## Dependence of the uniaxial stress of Mo (bcc) on strain along [001] under uniaxial stress

This search addresses the strain along [001] under uniaxial stress at which Mo (bcc) attains a uniaxial stress of -9.05 GPa (tolerance 0.90 GPa), using LAMMPS at the spline MEAM level. The search was confined to the discrete settings -2.4, -1.2, +1.2 and +2.4 %.

The search is started at -1.2 %, where -4.43 GPa is obtained. -2.4 % was tried next, because the value so far was too high and more stretching needs more tensile stress. It gave -9.03 GPa. The target of -9.05 GPa is thus met within the tolerance, and no further runs were required.